To find where the electron affinity of Al2AsN (Cm) comes to 3.73 eV, within 0.04 eV, we vary the thickness of a film with (010) faces and calculate each setting with LDA in CP2K. The structures come from an earlier relaxation with r2SCAN. Only the settings 3.6, 5.4, 7.1 and 8.9 Å are available for calculation.

The first run, at 3.6 Å, gives 3.26 eV. No setting lies past the first one, and that first run gives a value that is too low. The search therefore turns to the remaining side and tries 7.1 Å, which produces 4.01 eV. With 3.6 Å and 7.1 Å on either side of the target, we choose 5.4 Å between them and obtain 3.76 eV. That is within the tolerance, so the search stops here.